### Memo: longitudinal speed of sound requirement and candidate selection among crystals that contain arsenic

To find which of 14 crystals that contain arsenic reaches a longitudinal speed of sound of 5.857 km/s (within 0.080 km/s), candidates were run one by one with PET-OMAD-S in UPET.

The table below lists the mean nearest-neighbour distance of each candidate, taken from earlier calculations.

\begin{tabular}{lrr}
\hline
candidate & structure & mean nearest-neighbour distance (Å) \\
\hline
Y4Bi3As & Pm-3m & 3.063 \\
Cu8SbAs3 & Amm2 & 2.471 \\
ScTaAl2As2 & F222 & 2.675 \\
In2CuAsS2 & I-4m2 & 2.427 \\
Al6As5P & Cm & 2.421 \\
Al3BAs4 & P-43m & 2.261 \\
Al2GaIn2Sb4As & C2 & 2.643 \\
AlIn6As2P5 & I4mm & 2.612 \\
AlIn4BAs6 & P3m1 & 2.467 \\
In2SbAs & Pmn2\_1 & 2.681 \\
BaLiAs & P6\_3/mmc & 2.910 \\
Al2SbAs & Pmc2\_1 & 2.514 \\
Al3AsP2 & P-3m1 & 2.523 \\
Ga3In3Sb2AsP3 & Cm & 2.482 \\
\hline
\end{tabular}

Earlier results for crystals that contain arsenic show that those with a larger mean nearest-neighbour distance mostly have a lower longitudinal speed of sound. This guides the choice of candidates. First up is Y4Bi3As, at 3.820 km/s. Next, AlIn6As2P5, picked for its smaller mean nearest-neighbour distance of 2.612 Å because the last value was too low. It returns 4.206 km/s. The value is below target. A smaller mean nearest-neighbour distance should help, so Al3BAs4 (mean nearest-neighbour distance 2.261 Å) was run next and gives 5.801 km/s. Since this crystal fits, the search stops after three runs.